Screening crystals of space group R-3m for a crystal with a given minimum optical phonon frequency

Among 11 crystals of space group R-3m, we look for a minimum optical phonon frequency of 94 cm⁻¹, within 2 cm⁻¹, by computing one candidate at a time with r2SCAN in VASP.

Earlier calculations provide the mean nearest-neighbour distance of each candidate, listed in the following table.

\begin{tabular}{lr}
\hline
candidate & mean nearest-neighbour distance (Å) \\
\hline
PtRu & 2.73 \\
SrSn2As2 & 2.87 \\
Sc2Al2InN5 & 2.16 \\
KBiF4 & 2.38 \\
Mg2NCl & 2.29 \\
CsYSe2 & 3.07 \\
Ba2NCl & 2.92 \\
CsScSe2 & 2.96 \\
CsICl2 & 2.83 \\
CsLaSe2 & 3.20 \\
MgZr & 3.07 \\
\hline
\end{tabular}

The choice of candidates follows a trend seen in earlier results for crystals of space group R-3m. In these, a larger mean nearest-neighbour distance usually comes with a lower minimum optical phonon frequency.

The search begins with Sc2Al2InN5, which yields 114 cm⁻¹. The result lies above the target, which points to Mg2NCl with its larger mean nearest-neighbour distance of 2.29 Å. It yields 93 cm⁻¹. This crystal is therefore the one we look for, and the search ends.